To find which of 11 crystals of four elements reached a minimum direct gap of 3.808 eV, within 0.100 eV, candidates were calculated singly with TASK in GPAW 26.7.0. Before these calculations, the crystal structures had been relaxed with r2SCAN. Before the search, the mean atomic mass was on hand for all candidates:

| candidate | mean atomic mass (u) |
|---|---|
| Zr2HfSiO8 (Immm) | 43.08 |
| HfSiSn2O8 (Immm) | 47.67 |
| TiCu2HgS4 (I-42m) | 62.97 |
| Ba3HfSn2O9 (P-3m1) | 64.79 |
| Ba3ZrTi2O9 (P4/mmm) | 49.53 |
| SrCaSn2O6 (Imm2) | 46.11 |
| Ba2TiSnO6 (Fm-3m) | 53.72 |
| Zn5PbTe5S (P3m1) | 100.35 |
| Hf2TiSnO8 (I-42m) | 54.30 |
| Si2Ge4SnPb (I-4) | 84.07 |
| BaTiPb2O6 (P4mm) | 69.56 |

Among crystals of four elements, a higher mean atomic mass had mostly gone together with a smaller minimum direct gap in earlier results. The search made use of this.

First came HfSiSn2O8, and its minimum direct gap turned out to be 3.944 eV. With the result too high, the next pick was Ba2TiSnO6, whose mean atomic mass was higher at 53.72 u. It gave 3.830 eV. The match was close enough to 3.808 eV, and the search among the crystals ended with this one.